Crystals of space group C2/m screened for a target formation energy

Calculations with PBE (GPAW 26.7.0) were run on one candidate after the other to find which of 13 crystals of space group C2/m has a formation energy of -1.6605 eV/atom, with a tolerance of 0.1000 eV/atom. The mean atomic mass is already known for every candidate and is listed below.

```
candidate   mean atomic mass (u)
Ni3Pd2                        78
AgPS3                         47
Ge8Se5S3                      67
Hf4CuAu                      162
Al4SiO8                       20
Hf3Ti2NbC6                    66
Hf3GeO8                       61
NbMo2Si6                      50
Co4Ir                         86
BaSrAl4Ga4                    61
Ti5SnP6                       45
Ge3SnC4                       48
AuPd2Pt12                    183
```

Since, for crystals of space group C2/m, a higher mean atomic mass has mostly been found together with a higher formation energy, this trend served as a guide for the choice. For NbMo2Si6, the first candidate, the result is -0.4758 eV/atom. As the value is above the target, Al4SiO8 is chosen next for its lower mean atomic mass of 20 u, and it gives -2.8418 eV/atom. Joining the last two results by a straight line gives an estimated mean atomic mass of about 35 u, and Ti5SnP6, with 45 u, is the closest candidate left. Its result is -0.8557 eV/atom. No crystal meeting the criterion was found. Taken together, the computed results and the search rule place the required mean atomic mass between 20 u and 45 u, and none of the candidates not yet computed lies in this window. The nearest value obtained was -0.8557 eV/atom, for Ti5SnP6.